This search concerns TaNb2N3 (Amm2): which thickness of a film with (010) faces brings its mean nearest-neighbour distance to 2.1421 Å, within 0.0020 Å? Each run is a calculation with PBEsol in Quantum ESPRESSO 7.5. Calculations are possible at 4.4, 5.9, 7.3 and 8.8 Å and at no other settings.

Starting at 4.4 Å, the result is 2.0996 Å. The first value, obtained at the extreme setting, falls short of the target. Only one side is left open, and the next run, with 7.3 Å, gives 2.1301 Å. The direction was correct but the distance insufficient, so 8.8 Å is tried next. It yields 2.1412 Å. This value meets the tolerance, and no further runs are needed.